**Search over pressure for a chosen lattice parameter b of ScTa2AlO8 (P2)**

This search determined the pressure at which the lattice parameter b of ScTa2AlO8 (P2) equalled 5.65 Å within 0.01 Å, using PET-OMat-S in UPET 0.3.1. Only the settings 0, 4, 8 and 12 GPa were open to calculation.

The first run, at 12 GPa, gave 5.53 Å. The result up to this point was too low. Because pressure usually shortens the lattice parameters, the setting was changed to 4 GPa. This gave 5.61 Å. A straight line through the last two runs reached the target at about 0.0 GPa. The nearest available setting, 0 GPa, gave 5.65 Å. This lay within the tolerance, and no further settings were tried.